Our question is simple to state: what pressure brings the lattice parameter a of ZnTe (zinc blende) to 6.040 Å, to within 0.003 Å? Calculations with PBEsol in CP2K will tell us. Runs are available at 0, 0.5, 1, 1.5 and 2 GPa and at no other settings.

Starting at 0 GPa, the calculation returns 6.106 Å. A value that is too high can be corrected with some basic physics: pressure usually shortens the lattice parameters. So we move to 1 GPa. This gives 6.067 Å.

The straight line through our last two points crosses the target near 1.69 GPa. Running at 1.5 GPa, the closest setting, gives 6.049 Å. That was a step the right way but too small. Going on to 2 GPa gives 6.032 Å. This search does not succeed. The neighbouring settings 1.5 GPa and 2 GPa give results on either side of the target of 6.040 Å, but both are outside the tolerance. The closer result belongs to 2 GPa, at 6.032 Å. Joining the two results with a straight line, we would expect the target at about 1.76 GPa.